Out of 12 crystals that contain molybdenum, I want one whose formation energy comes to 0.39 eV/atom within 0.05 eV/atom. The calculations use PBE in Quantum ESPRESSO, and I do them for one candidate at a time. Earlier calculations give the volume per atom for each candidate, as follows.

| candidate | volume per atom (Å³) |
|---|---|
| Ti3Mo5N8 (Pmm2) | 9.9 |
| TiTaMo2 (P4/mmm) | 16.4 |
| ScMoN3 (P4mm) | 13.5 |
| WMo5N6 (P-3m1) | 10.1 |
| Hf2Ti3Mo3N8 (Pm) | 10.5 |
| HfTaNb2MoC5 (Imm2) | 11.3 |
| IrMo2 (fluorite) | 18.2 |
| Mo2C (Pbcn) | 12.5 |
| TiMoSiGe (P-6m2) | 15.6 |
| TiMoSi2 (Pmn2_1) | 14.6 |
| WMoSi4 (Pmmn) | 13.6 |
| Ni2RhIrMo12 (Fm-3) | 15.0 |

For crystals that contain molybdenum, earlier results link a larger volume per atom to a higher formation energy in most cases. That guided which candidate I took. The first calculation, for TiMoSiGe, gives a formation energy of -0.30 eV/atom. Since the result is below the target, I picked a crystal with a larger volume per atom: IrMo2, at 18.2 Å³. It gives 0.56 eV/atom. The value lies above the target, which points to a smaller volume per atom. The next candidate is TiTaMo2, with 16.4 Å³, and it yields -0.10 eV/atom. After three runs, I have no candidate to propose. The results and the rule I followed point to a volume per atom between 16.4 Å³ and 18.2 Å³ for the wanted crystal, yet every untried candidate lies outside that range. Of the crystals computed, IrMo2 came closest, with 0.56 eV/atom.